**Finding the strain along [001] under uniaxial stress for a target density in Ir2RuW (Pmm2)**

We look for the strain along [001] under uniaxial stress that brings the density of Ir2RuW (Pmm2) to 19.513 g/cm³ (tolerance 0.020 g/cm³), calculating with PBEsol in Quantum ESPRESSO. The calculations can be run at -1, 0, +1 and +2 % and at no other settings.

We start at 0 % and obtain 19.612 g/cm³.

So far the result is too high. It is known that stretching a crystal usually lowers its density, so +2 % is the next setting to try. It gives 19.403 g/cm³.

A straight line through the last two runs reaches the target at about +0.9 %. The nearest available setting is +1 %, which gives 19.508 g/cm³.

The result lies within the tolerance, and the search ends after three runs.

The following table gives every run from this page in the order it was made.

```
strain (%)	density (g/cm³)
0	19.612
2	19.403
1	19.508
```